### Matching a wanted formation energy within crystals that contain magnesium

We search 9 crystals that contain magnesium for a formation energy of -0.96 eV/atom, within 0.06 eV/atom, calculating one candidate at a time with PBEsol in GPAW.

The candidates and their mean nearest-neighbour distances, as found in earlier calculations, are these:

| candidate | mean nearest-neighbour distance (Å) |
|---|---|
| MgZrO3 (Amm2) | 1.949 |
| MgZnCd2O4 (P3m1) | 2.038 |
| MgW2O6 (P-31m) | 1.988 |
| MgPb2SeS2 (I4/mmm) | 2.718 |
| MgHgSe2 (P3m1) | 2.602 |
| MgFeO2 (P4/mmm) | 1.987 |
| MgScGe2 (Amm2) | 2.665 |
| MgGe2SnO7 (C2) | 1.822 |
| BaMgSO (R3m) | 2.547 |

The choice of candidate follows a pattern seen earlier for crystals that contain magnesium. Where the mean nearest-neighbour distance is larger, the formation energy is mostly higher as well.

1. The first candidate is MgScGe2, with a formation energy of -0.49 eV/atom.
2. Too high. The next candidate should have a smaller mean nearest-neighbour distance, so we take BaMgSO (2.547 Å). Its result is -1.93 eV/atom.
3. The last two results, joined by a straight line, reach the target at a mean nearest-neighbour distance of about 2.626 Å. Next comes MgHgSe2, the closest left at 2.602 Å, which gives -0.71 eV/atom.

No crystal meeting the condition was found in three runs. Taken together with the guiding rule, the results narrow the wanted mean nearest-neighbour distance to the interval between 2.547 Å and 2.602 Å. The untried candidates all lie outside it, so the search ends. The closest value obtained was -0.71 eV/atom, for MgHgSe2.